The aim is to find the pressure at which HfTaNb2N4 (P2/m) has a density of 11.413 g/cm³, to within 0.020 g/cm³. The runs use r2SCAN in VASP 6.6.1. Keep in mind that runs are restricted to 0, 2.5, 5, 7.5 and 10 GPa.

Run one is at 7.5 GPa and yields 11.690 g/cm³. We are too high at the moment. Since pressure raises the density, 5 GPa is the sensible next step. It comes out at 11.605 g/cm³. Going by a straight line through the last two results, the target should be near -0.6 GPa. At 0 GPa, the nearest setting, we get 11.426 g/cm³. This meets the target, and we stop.